The task is to identify which of 11 crystals that contain calcium has a formation energy within 0.10 eV/atom of -0.48 eV/atom, calculating the formation energy with PBE in Quantum ESPRESSO 7.5 for one candidate at a time. The table below lists the mean nearest-neighbour distance of every candidate, taken from earlier calculations.

| candidate | structure | mean nearest-neighbour distance (Å) |
|---|---|---|
| CaTi4S8 | R-3m | 2.46 |
| Ca2PF | R-3m | 2.78 |
| Ca2TiSnO6 | R3m | 2.05 |
| CaSeO3 | Pnma | 1.86 |
| K5Ca2Bi3 | I4/mmm | 3.55 |
| CaZrSnPbO6 | F-43m | 2.23 |
| CaOsSO2 | P4/mmm | 2.23 |
| CaHfO2F2 | R3m | 2.17 |
| BaCaYAsO6 | F-43m | 2.11 |
| SrCaCu2Sb2 | P-3m1 | 2.85 |
| CaF2 | Pnma | 2.33 |

Earlier results for crystals that contain calcium show that those with a larger mean nearest-neighbour distance mostly have a higher formation energy. This guides the choice of candidates. For CaTi4S8, the first candidate, the formation energy comes out at -1.51 eV/atom. Too low. Next is SrCaCu2Sb2, whose mean nearest-neighbour distance is larger at 2.85 Å. Result: -0.69 eV/atom. Since the value is below the target, the next candidate has a larger mean nearest-neighbour distance: K5Ca2Bi3 at 3.55 Å, giving -0.54 eV/atom. This crystal meets the target of -0.48 eV/atom, and the search stops here.